Which of 14 crystals of space group Pm that contain germanium has a minimum direct gap of 0.8 eV, to within 0.1 eV? I answer it with r2SCAN in VASP, one candidate after another.

We already have the formation energy for every candidate from earlier calculations. They are:

| candidate | formation energy (eV/atom) |
|---|---|
| K2GeSnCl6 | −1.531 |
| HfSi2GeO8 | −2.774 |
| HfSi3Ge2N8 | −0.952 |
| Si5Ge6Sn | 0.048 |
| CsNaGe2Br6 | −1.231 |
| Si5Ge7 | 0.013 |
| K2GeSnBr6 | −1.346 |
| Si4GeSnN8 | −0.807 |
| Si7Ge | 0.018 |
| Si4Ge11Sn | 0.044 |
| K2GeSnI6 | −1.054 |
| TiSi2GeO8 | −2.721 |
| ScGe4Bi3Te10 | −0.279 |
| MgCdGe2O4 | −1.553 |

For crystals of space group Pm that contain germanium, earlier results show the minimum direct gap mostly falling as the formation energy rises. I use this to pick the next candidate.

First comes CsNaGe2Br6. Its minimum direct gap is 3.5 eV. That is too high, so I take a crystal with a higher formation energy next: Si5Ge6Sn, whose formation energy is 0.048 eV/atom. It gives 0.5 eV. A linear estimate places the target at a formation energy near −0.080 eV/atom. Among the remaining crystals, Si5Ge7 with 0.013 eV/atom is closest. It gives 0.8 eV. That is within the tolerance, so this is the crystal the search was for.